## Selection among crystals that contain rubidium by effective electron mass

Candidates: 10 crystals that contain rubidium. The effective electron mass of each is calculated in turn with PBE in CP2K 2026.2 until one reaches 0.44 mₑ within 0.01 mₑ.

Minimum direct gap for each candidate, from earlier calculations:

| candidate | structure | minimum direct gap (eV) |
|---|---|---|
| RbPbBr3 | cubic perovskite | 1.629 |
| Rb2Al2SO3 | R-3m | 3.085 |
| CsRbAu2Se2 | Amm2 | 1.821 |
| CsRbLi4Cl6 | C2/m | 5.180 |
| Cs4RbF5 | C2/m | 5.494 |
| RbAgSe | I4/mmm | 1.787 |
| Rb5AuSe3 | P-62m | 0.672 |
| Rb3NaMg4F12 | Im-3m | 6.637 |
| RbAu | CsCl type | 1.876 |
| RbLuS2 | R-3m | 3.015 |

The choice of candidate follows a trend seen in earlier results for crystals that contain rubidium. There, a larger minimum direct gap mostly comes with a larger effective electron mass.

The first candidate is Rb2Al2SO3, with an effective electron mass of 0.37 mₑ. The last value is too low. Moving to a larger minimum direct gap, the next candidate is CsRbLi4Cl6, with 5.180 eV. It gives 0.44 mₑ. This is the crystal sought, and the search ends.